At which biaxial strain in the (0001) plane does the density of MgZnO2 (P3m1) reach 4.089 g/cm³, within 0.006 g/cm³? MACE-MPA-0 calculations in MACE are used to find out. Runs are available only at -1.5, -0.75, 0, +0.75 and +1.5 %.

Run 1 at -0.75 %: 4.151 g/cm³. The last result is too high. Given that stretching a crystal usually lowers its density, the search continues with +0.75 %. The result there is 4.092 g/cm³. The search is complete after two runs, since this value is within the tolerance.